**Finding the strain along [001] under uniaxial stress that gives Ca3SbN (Pm-3m) a target uniaxial stress**

Using PBEsol in Quantum ESPRESSO, the strain along [001] under uniaxial stress was adjusted from run to run to bring the uniaxial stress of Ca3SbN (Pm-3m) to -1.703 GPa, within 0.200 GPa. The available settings are limited to -1.6, -0.8, +0.8 and +1.6 %.

The search begins at -0.8 %, which yields -1.048 GPa. It is known that more stretching needs more tensile stress. As the value at this point was too high, -1.6 % was chosen next and returned -2.167 GPa. Between the neighbouring settings -1.6 % and -0.8 % the result passes through -1.703 GPa, but no available setting lands within the tolerance. The best is -1.6 %, which gave -2.167 GPa. By linear interpolation the target would be reached at about -1.27 %.